### Pressure as a control parameter for the mean nearest-neighbour distance of SiGe (zinc blende)

Calculations at the PET-OMat-S level with UPET 0.3.1 were used to find the pressure for which the mean nearest-neighbour distance of SiGe (zinc blende) equals 2.4136 Å to within 0.0020 Å. The search is limited to the values 0, 1, 2, 3 and 4 GPa, at which calculations can be performed.

The first calculation, performed at 0 GPa, yielded 2.4250 Å. The value obtained so far was too high. Since pressure usually brings the atoms closer together, the search moved to 1 GPa, which gave 2.4141 Å. The deviation from the target of 2.4136 Å is smaller than the tolerance, and the search was stopped at this point.